The task is to find the biaxial strain in the (0001) plane at which WMoSe2S2 (P-6m2) has a band gap of 0.797 eV, to within 0.007 eV. The calculations use PBE+D3(BJ) in the unnamed code. Only the following settings are available for runs: -1, -0.5, 0, +0.5 and +1 %.

Starting at -0.5 %, we find 0.837 eV. We are above the target and do not yet know in which direction the value falls, so a second run is made at -1 %. It yields 0.847 eV.

A straight line through the last two runs reaches the target at about +1.50 %. The nearest available setting is +1 %, which gives 0.700 eV. Between -0.5 % and +1 % the value must pass the target. Trying +0.5 %, we get 0.802 eV. That is within the tolerance, and the search is complete.